## Finding the share of Te replaced by Se that gives ScTe (P6_3/mmc) the lattice parameter b I want

To find the share of Te replaced by Se at which ScTe (P6_3/mmc) has a lattice parameter b of 7.0468 Å (within 0.0300 Å), I ran a series of PBEsol calculations with VASP. Runs are only possible at 0, 25, 62.5, 87.5 and 100 %, so the answer has to come from one of those settings.

Starting at 87.5 %, the calculation yields 6.6268 Å. The result lies below the target, and a second run at 25 % is needed to see which way the value moves. It comes out at 6.9449 Å. A linear estimate from the last two results points to roughly 5 %. Running at 0 %, the nearest setting to that, gives 7.0414 Å. That meets the target: at 0 % the value is 7.0414 Å, after three runs in total.